### Nb2MoO8 (Cmm2): choosing the pressure to reach a target lattice parameter b

Using PBEsol in VASP 6.6.1, we look for the pressure at which the lattice parameter b of Nb2MoO8 (Cmm2) equals 20.50 Å to within 0.01 Å. The choice is limited to 0, 2.5, 5 and 7.5 GPa. Runs at other settings are not possible.

The search begins at 0 GPa, with a result of 20.57 Å. The result so far is too high, and pressure usually shortens the lattice parameters. On that basis the search continues with 5 GPa, which returns 20.43 Å.

A straight line through the last two runs reaches the target at about 2.5 GPa. The nearest available setting is 2.5 GPa, which gives 20.50 Å. That is close enough to the target of 20.50 Å, and the search stops after three runs.